Problem: which of the 15 crystals of three elements has a Debye temperature of 336 K, to within 20 K? The Debye temperature is calculated with r2SCAN in the unnamed plane-wave code, one candidate at a time.

For reference, earlier calculations provide the mean nearest-neighbour distance of every candidate:

```
candidate         mean nearest-neighbour distance (Å)
MgZn3O4 (Pm-3m)                                  2.13
TaVC2 (P-3m1)                                    2.17
TiAlRu (I4mm)                                    2.61
Ga4PN3 (P-43m)                                   2.03
HfGeO4 (Cmmm)                                    1.93
ThMoB4 (Cmmm)                                    2.06
AgPt2Ru (P3m1)                                   2.71
Al2CuAg (P3m1)                                   2.64
Cd4SO3 (Pm-3m)                                   2.46
Ta8NiPt3 (P422)                                  2.62
Ce3ZrO8 (Pm-3m)                                  2.27
AlPO4 (I-4)                                      1.56
Sc3InN4 (R-3m)                                   2.26
ZnAl2O4 (spinel)                                 1.92
In4P3N (P-43m)                                   2.36
```

We are guided by earlier results for crystals of three elements: where the mean nearest-neighbour distance is larger, the Debye temperature is mostly lower.

Starting with MgZn3O4, the calculated Debye temperature is 593 K.

Since the value exceeds the target, we choose a larger mean nearest-neighbour distance: Al2CuAg (2.64 Å), which gives 314 K.

The linear estimate for the mean nearest-neighbour distance is about 2.60 Å. The nearest candidate left is TiAlRu (2.61 Å), giving 506 K.

Too high, so Ta8NiPt3 is tried next, with its larger mean nearest-neighbour distance of 2.62 Å. Result: 328 K.

The result agrees with the target of 336 K within the tolerance, so this is the crystal sought.